Which pressure gives the target band gap for YNbO4 (P-4m2)

I wanted to find the pressure at which YNbO4 (P-4m2) had a band gap of 2.019 eV, to within 0.005 eV, and ran r2SCAN calculations in VASP to find it. I was limited to runs at 0, 5, 10, 15 and 20 GPa, so no intermediate settings were tried.

The starting point was 0 GPa, and the run there gave 2.079 eV. The result from the first run, made at an end setting, was too high. Because no setting existed past that end, the search could only continue in one direction, and 5 GPa gave 2.078 eV. The step was in the right direction but too small. Going further to 10 GPa gave 2.058 eV. From a linear estimate based on the last two runs, the target lay at about 19.7 GPa. I used 20 GPa, the nearest setting available, and got 1.981 eV. Drawing a straight line through the last two results put the target at roughly 15.1 GPa, so I ran the closest available setting, 15 GPa. It gave 2.022 eV. With that run inside the tolerance, the search was complete after five runs.